Worked exercise: screening crystals that contain carbon for a given linear thermal expansion coefficient at 300 K

The exercise asked which of 14 crystals that contain carbon had a linear thermal expansion coefficient at 300 K of 7.4 ×10⁻⁶/K, within 0.2 ×10⁻⁶/K. The linear thermal expansion coefficient at 300 K was calculated with PBEsol in Quantum ESPRESSO, one candidate at a time.

The formation energy of each candidate was already known from earlier calculations and is listed below.

```json
[
  {"candidate": "SiC (zinc blende)", "formation energy (eV/atom)": -0.2729},
  {"candidate": "TiVC2 (P-6m2)", "formation energy (eV/atom)": -0.5022},
  {"candidate": "ScB2C2 (P4/mbm)", "formation energy (eV/atom)": -0.4293},
  {"candidate": "Sc3InC (Pm-3m)", "formation energy (eV/atom)": -0.7348},
  {"candidate": "Ti3AlC (Pm-3m)", "formation energy (eV/atom)": -0.6482},
  {"candidate": "ZrCO4 (I4_1/amd)", "formation energy (eV/atom)": -2.3843},
  {"candidate": "TaC (zinc blende)", "formation energy (eV/atom)": -0.0612},
  {"candidate": "SnC (zinc blende)", "formation energy (eV/atom)": 0.7550},
  {"candidate": "Hf3NbC4 (Pm-3m)", "formation energy (eV/atom)": -0.9357},
  {"candidate": "Zr3NbC4 (Pm-3m)", "formation energy (eV/atom)": -0.8621},
  {"candidate": "LaB2C2 (P4/mbm)", "formation energy (eV/atom)": -0.4745},
  {"candidate": "TiNbC (R3m)", "formation energy (eV/atom)": -0.6074},
  {"candidate": "HfTi2CN2 (I4/mmm)", "formation energy (eV/atom)": -1.5887},
  {"candidate": "TiTaC2 (P4/mmm)", "formation energy (eV/atom)": -0.8659}
]
```

The choice was guided by earlier results for crystals that contain carbon: among them, a higher formation energy mostly came with a smaller linear thermal expansion coefficient at 300 K.

1. A first run was made for Zr3NbC4, giving 6.1 ×10⁻⁶/K.
2. Since the value was below the target, the search moved to a lower formation energy with HfTi2CN2, at -1.5887 eV/atom, which gave 7.5 ×10⁻⁶/K.

The value was close enough to 7.4 ×10⁻⁶/K, and the search stopped with this crystal.